The question here is which strain along [100] under uniaxial stress brings the minimum direct gap of MgSiN2 (Pna2_1) to 5.83 eV, with a tolerance of 0.01 eV. The runs were done with HSE06@PBE in GPAW 26.7.0. The structures used here come from an earlier relaxation with PBE. The set of possible settings is limited to -2, -1, 0, +1 and +2 %.

The first run, at 0 %, gives 5.78 eV.

This is too low, and one run does not tell us which way to go. A second run at +2 % gives 5.67 eV.

A linear estimate from the last two runs puts the target near -0.9 %. We run at -1 %, the closest setting available, and get 5.83 eV.

That is close enough to the target of 5.83 eV, and the search stops.

The runs described above are listed here in the sequence in which they were done.

```
strain (%)  minimum direct gap (eV)
0                              5.78
2                              5.67
-1                             5.83
```